The question: which of 11 crystals of space group R-3m that contain sulfur has a lattice parameter a of 4.17 Å, within 0.03 Å? We calculate the lattice parameter a with vdW-DF-C09 in SIESTA 5.4.2, one candidate at a time. Here are the candidates with their known mean atomic mass:

| candidate | mean atomic mass (u) |
|---|---|
| Bi2Sb2S3 | 108 |
| SnPb4S5 | 111 |
| MoS2 | 53 |
| YTlS2 | 89 |
| Zn4SnS5 | 54 |
| Cd4SnS5 | 73 |
| GaS | 51 |
| KYS2 | 48 |
| Hg4SnS5 | 108 |
| TaS2 | 82 |
| Sb10S3 | 101 |

We can use a trend from earlier results. For crystals of space group R-3m that contain sulfur, the lattice parameter a is mostly larger where the mean atomic mass is higher. Our first calculation, for TaS2, gives 3.32 Å. Below the target, so we choose SnPb4S5, whose mean atomic mass of 111 u is higher, and obtain 4.18 Å. That matches 4.17 Å within the tolerance, so this crystal is our answer.